# Finding the pressure that gives WSnO5 (Pmm2) a wanted lattice parameter c

Question: at what pressure is the lattice parameter c of WSnO5 (Pmm2) equal to 3.76 Å, within 0.01 Å? Method: r2SCAN calculations with VASP. Only the settings 0, 4, 8 and 12 GPa are available for runs.

At 0 GPa, the first result is 3.83 Å. Because pressure usually shortens the lattice parameters, a value that is too high points to 4 GPa. That run gives 3.80 Å. Draw a straight line through the last two results: it hits the target near 9.3 GPa. The nearest setting we can use is 8 GPa, and it gives 3.78 Å. A straight line through the last two runs reaches the target at about 12.0 GPa. The nearest available setting is 12 GPa, which gives 3.76 Å. The result is within the tolerance, so no more runs are needed. The search took four runs.